### Finding the pressure that gives AlBN2 (P3m1) the wanted volume per atom

Using PBEsol in Quantum ESPRESSO, I search for the pressure at which the volume per atom of AlBN2 (P3m1) equals 8.09 Å³, within 0.02 Å³. The settings at which I am able to carry out runs are 0, 4, 8 and 16 GPa.

I start with a run at 0 GPa and obtain 8.22 Å³. My result is too high at this point. Since pressure lowers the volume per atom, the next setting should be 8 GPa. It gives 7.97 Å³. A straight line through the last two runs reaches the target at about 4.2 GPa. The nearest setting available is 4 GPa, which gives 8.09 Å³. This is within the tolerance, so the search ends here.